For HfN (rock salt), we search for the strain along [001] under uniaxial stress that brings the Fermi velocity to 10.91 ×10⁵ m/s, within 0.01 ×10⁵ m/s. Each run uses PBE in VASP. The available runs use -3, -2, -1 and 0 %, and nothing lies in between.

Starting at 0 %, we find 10.71 ×10⁵ m/s.

The search starts at the end of the available range, but the value there is too low. As a result, every remaining candidate lies on one side, and −1 % comes next. It yields 10.76 ×10⁵ m/s.

The direction is right, the step too small. At −2 %, further along, we obtain 10.82 ×10⁵ m/s.

A linear estimate from the last two runs puts the target near −3.5 %. We run the nearest available setting, −3 %, and obtain 10.91 ×10⁵ m/s.

That is close enough to the target of 10.91 ×10⁵ m/s, and the search ends here.